Finding the share of Ga replaced by Al at which GaP (zinc blende) reaches a given transverse speed of sound

Exercise: at which share of Ga replaced by Al does the transverse speed of sound of GaP (zinc blende) reach 3.582 km/s, within 0.040 km/s? We answer this with PET-OMAD-S calculations in UPET. Consider only 0, 25, 50, 75 and 100 %, since runs at any other setting are not possible here.

The first run, at 0 %, gives 3.292 km/s. The first value is too low, and it was obtained at an end of the range. Only one direction is left. Setting 50 % gives 3.670 km/s. The results at 0 % and 50 % bracket the target. A run at 25 % follows and gives 3.466 km/s. The search ends without a setting that meets the target 3.582 km/s. The results for the neighbouring settings 25 % and 50 % bracket it, yet both lie outside the tolerance. Setting 50 % comes closest, with 3.670 km/s. By linear interpolation, the target would be reached at about 39 %.